Biaxial strain in the (0001) plane needed for a target strain normal to the plane in ScMnIn2Ni4 (R-3m)

Target: a strain normal to the plane of -0.9 % for ScMnIn2Ni4 (R-3m), within 0.1 %. Setting varied: biaxial strain in the (0001) plane. Method: MACE-MPA-0 in MACE 0.3.16. Values are available at -1.5, -0.75, +0.75 and +1.5 %. Other settings have no entries.

Run 1 is at -1.5 %. The result is 1.0 %. The value so far is too high. Since a crystal that is stretched in a plane usually gets thinner across it, the next run uses -0.75 %. It gives 0.5 %. A linear estimate from the last two runs gives about +1.35 %. We run at the nearest setting, +1.5 %, and get -0.9 %. That is within the tolerance. In total the search took three runs.